# Selecting one of the sheets that contain molybdenum by minimum direct gap

Among 10 sheets that contain molybdenum, I searched for one with a minimum direct gap within 0.090 eV of 1.413 eV, calculating the candidates one at a time with r2SCAN in VASP. For each candidate, the mean nearest-neighbour distance is already known from earlier calculations. I collect these values in the following table.

```
candidate  mean nearest-neighbour distance (Å)
Mo4Se7S                                 2.4874
ZnMoTeO6                                1.8511
Mo3TeSe5                                2.5512
V2MoO8                                  1.7159
W3MoSeS7                                2.4163
CrMoO6                                  1.7020
ZrMo2O8                                 1.7833
WMoTeSe3                                2.5616
WMoTe3Se                                2.6309
CdMoSO6                                 1.7426
```

I relied on a trend seen in earlier results for sheets that contain molybdenum: where the mean nearest-neighbour distance is larger, the minimum direct gap mostly falls.

My first calculation was for CrMoO6. The result is 1.563 eV.

Since the result is too high, the next candidate has a larger mean nearest-neighbour distance. I chose ZrMo2O8 (1.7833 Å), which gives 3.801 eV.

Against the rule of thumb, ZrMo2O8 took the result further from the target. The mean nearest-neighbour distance alone does not decide the outcome, and the search goes on. Since the result is too high, the next candidate has a larger mean nearest-neighbour distance. I chose WMoTe3Se (2.6309 Å), which gives 1.229 eV.

A straight line through the last two results puts the target at a mean nearest-neighbour distance of about 2.5703 Å. Of the remaining candidates, WMoTeSe3 comes closest (2.5616 Å), and it gives 1.395 eV.

This crystal meets the target of 1.413 eV, and I ended the search here.